Finding a target mean nearest-neighbour distance among crystals of two elements

We look among 14 crystals of two elements for one with a mean nearest-neighbour distance of 2.6485 Å, within 0.0400 Å. The mean nearest-neighbour distance is calculated with r2SCAN-L in VASP, one candidate after another.

The mean atomic mass of each candidate is already known and is listed in the table below.

```
candidate    structure  mean atomic mass (u)
Ti3Al       Cu3Au type                    43
PtGe2             Pnnm                   113
AuPd3             Cmmm                   129
Zr2S          P6_3/mmc                    72
MoP          NiAs type                    63
VGe              P2_13                    62
CO2           P4_12_12                    15
AuPd             Fd-3m                   152
PbTe              Cmcm                   167
AlP        zinc blende                    29
Ta2C         CdI2 type                   125
NbSi2             Cmcm                    50
MoSi2             Cmcm                    51
Ga3In5            Fmmm                    98
```

For crystals of two elements, earlier results indicate that the mean nearest-neighbour distance is mostly larger where the mean atomic mass is higher. The choice of candidates follows this trend.

Starting with Ga3In5, we obtain a mean nearest-neighbour distance of 3.1016 Å. The result lies above the target, and we therefore turn to a crystal with a lower mean atomic mass: NbSi2, whose mean atomic mass is 50 u. It gives 2.5144 Å. If the value changed linearly with the mean atomic mass, the target would lie at about 61 u. Of the candidates still open, VGe (62 u) is the closest, and it gives 2.4539 Å. With VGe the value moves away from the target, which shows that the mean atomic mass is not the only factor. We carry on with the search. Since the value is too low, we choose Zr2S, which has a higher mean atomic mass of 72 u. The calculation yields 2.6571 Å. Since the result falls within the tolerance, the search ends with this crystal.